The aim here is to find the share of In replaced by B at which InAlN2 (Cm) has a lattice parameter a of 5.607 Å to within 0.060 Å. We address this with PBEsol in VASP. Runs are available at 0, 33.3, 66.7 and 100 % and at no other settings.

At 100 %, the starting point, the result is 4.947 Å. Because the first run was already at a limit of the range and came out too low, the remaining choices all fall on one side. 66.7 % was next in line and produced 5.216 Å. The linear estimate based on the last two runs is about 18 %. Running at 33.3 %, the nearest setting on offer, gives 5.473 Å. The last step went the right way but not far enough, so we continued to 0 %. This gives 5.756 Å. None of the settings gives a result within the tolerance. The target, 5.607 Å, falls between the results for 0 % and 33.3 %, which sit next to each other in the list. Of these, 33.3 % comes closer, with 5.473 Å, while a straight-line estimate between the two gives about 18 %.

For reference, every run discussed so far is collected below in the order it was made.

```
share replaced (%)  a (Å)
100                 4.947
66.7                5.216
33.3                5.473
0                   5.756
```